Calculations with PBEsol in VASP 6.6.1 are used to identify, among 15 crystals that contain zirconium, a crystal with a volume per atom of 11.283 Å³, within 0.400 Å³. Candidates are taken one at a time. Known values of the mean atomic mass for all candidates are given in the table.

| candidate | structure | mean atomic mass (u) |
|---|---|---|
| ZrSnO4 | Pmmn | 45.7 |
| Zr3Ti3C4 | P3m1 | 46.5 |
| ZrTi2TaSi4 | Pm | 60.0 |
| ZrNi5 | F-43m | 64.1 |
| ZrSi2GeO8 | I-4m2 | 29.0 |
| Zr3CuAu3Pb2 | P-62m | 149.2 |
| SrZrAl2O6 | I-42m | 32.9 |
| ZrTiO4 | P2_12_12 | 33.8 |
| Zr6AlGaCo | P-6 | 78.1 |
| ZrTi2NiSi4 | Pm | 44.7 |
| ZrHfN | Pm | 94.6 |
| SrZrO3 | Cmcm | 45.4 |
| ZrSi | zinc blende | 59.7 |
| ZrNbF6 | Fm-3m | 37.3 |
| Zr4PdPt3Ge4 | P-43m | 112.3 |

Previous results for crystals that contain zirconium show mean atomic mass and volume per atom rising together in most cases, those with a higher mean atomic mass having a larger volume per atom. This was used to direct the search.

For the first candidate, Zr6AlGaCo, the volume per atom comes out as 19.328 Å³. Since the result is too high, ZrSi2GeO8 is chosen next for its lower mean atomic mass of 29.0 u. Its calculated value is 10.219 Å³. The straight line through the two latest results indicates a mean atomic mass of about 34.7 u. Among those left, ZrTiO4, at 33.8 u, is nearest. It yields 11.276 Å³. Its value lies within the tolerance, and it is thus the crystal sought.